Searching crystals that contain aluminium for one with the wanted formation energy

I went looking among 11 crystals that contain aluminium for one with a formation energy of −0.585 eV/atom (tolerance 0.030 eV/atom), running VASP with PBEsol on one candidate after another. Earlier calculations give the volume per atom for each candidate, as follows:

```
candidate,structure,volume per atom (Å³)
VAlO4,Cmcm,10.799
Ta3Al2Si2C3,R3m,12.755
AlIn5Ni3,P3m1,18.505
Al4SbAs2P,Pm,23.698
Al3NiAgIr,P4mm,13.698
AlP,zinc blende,20.471
Al3InSb3As,Cm,28.770
AlInBN3,P3m1,10.501
Al4CuRh,P4/mmm,16.328
HfAlPd2,P6_3/mmc,16.503
Al2InBi3,P6/mmm,26.662
```

Earlier results for crystals that contain aluminium show that those with a larger volume per atom mostly have a higher formation energy, so I used that to guide my choice.

1. The first candidate was AlIn5Ni3. Its formation energy is −0.177 eV/atom.
2. The result exceeded the target, and a candidate with a smaller volume per atom was chosen, Al4CuRh at 16.328 Å³. This gave −0.353 eV/atom.
3. A linear estimate from the two latest results gives a volume per atom near 13.458 Å³. I picked Al3NiAgIr, whose volume per atom of 13.698 Å³ is closest, and found −0.565 eV/atom.

That makes this the crystal I was after, matching −0.585 eV/atom closely enough.